At which strain along [1-100] under uniaxial stress does the density of Ga3InSe2S2 (P3m1) reach 4.55 g/cm³, within 0.01 g/cm³? Calculations with MACE-MPA-0+D3(BJ) in MACE answer this. Values are available at -3, -1.5, 0, +1.5 and +3 %. Other settings have no entries.

The search begins at 0 %, with a result of 4.59 g/cm³.

The value so far is too high. Since stretching a crystal usually lowers its density, the next run uses +1.5 %. It gives 4.55 g/cm³.

This matches the target of 4.55 g/cm³ within the tolerance. The search stops after two runs.